**Finding the biaxial strain in the (001) plane that gives ZrHfO4 (P-4m2) a target minimum direct gap**

Here we search for the biaxial strain in the (001) plane that brings the minimum direct gap of ZrHfO4 (P-4m2) to 4.097 eV within 0.020 eV, using PBEsol in VASP 6.6.1. We can only run the calculation at the following settings: 0, +0.5, +1 and +1.5 %.

Our first calculation is at +1.5 %. It gives 3.994 eV. The first run used a setting at one end of the range, and its value came out too low. That leaves only settings on one side, so the next run uses +1 %, which gives 4.106 eV.

With this, we are within the tolerance of the target, and no further runs are needed. An interpolation between the runs puts exactly 4.097 eV at roughly +1.040 %.